**Finding the share of Sb replaced by Bi at which Sb2Te2Se (R-3m) reaches a target band gap**

At which share of Sb replaced by Bi does the band gap of Sb2Te2Se (R-3m) reach 1.082 eV, within 0.020 eV? Calculations with r2SCAN0 in VASP 6.6.1 are used to find it. The crystal structures had been relaxed beforehand with HSE06+D3. No settings other than 0, 25, 50, 75 and 100 % can be run.

The first run, at 25 %, gives 0.997 eV. The value is too low, and a single point gives no direction. A second run at 75 % gives 1.235 eV. A linear estimate from the last two runs puts the target near 43 %. The next run is at 50 %, the closest setting available, and gives 1.083 eV. This matches the target within tolerance. Three runs in total.